**ScGe2SbSe5 (single layer): biaxial strain in its plane needed for a given film height**

At which biaxial strain in its plane does the film height of ScGe2SbSe5 (single layer) reach 13.269 Å, within 0.040 Å? PBEsol calculations in CP2K 2026.2 answer this. The answer is limited to the computed settings, which are -3, -1.5, 0, +1.5 and +3 %.

The search begins at 0 % with a result of 13.092 Å. The value lies below the target, and a probe at +3 % follows to find the direction. It returns 12.731 Å.

A linear estimate through the last two points gives about −1.5 %, so the next run is at −1.5 %. It yields 13.276 Å. The result meets the target of 13.269 Å within the tolerance. The search is complete.